The band gap of WMo3Se2S6 (Cm) was to be brought to 0.435 eV, within 0.020 eV, by choosing the pressure. Each run used LDA in GPAW 26.7.0. The calculations used structures relaxed beforehand with r2SCAN+D3(BJ). Runs were possible only at 0, 2, 4 and 6 GPa.

At 0 GPa, the first run gave 0.742 eV. An initial value above the target, obtained at the limit of the range, left settings on only one side to try. Next was 2 GPa: 0.610 eV. The last two results, joined by a straight line, pointed to about 4.7 GPa. The nearest setting was 4 GPa, which gave 0.516 eV. A straight line through the two latest runs gave about 5.7 GPa for the target, so the next run was at 6 GPa, the closest available. It gave 0.437 eV. The result fell inside the tolerance, so no further runs were made. The search took four runs.

The runs were carried out in the following order.

```
pressure (GPa),band gap (eV)
0,0.742
2,0.610
4,0.516
6,0.437
```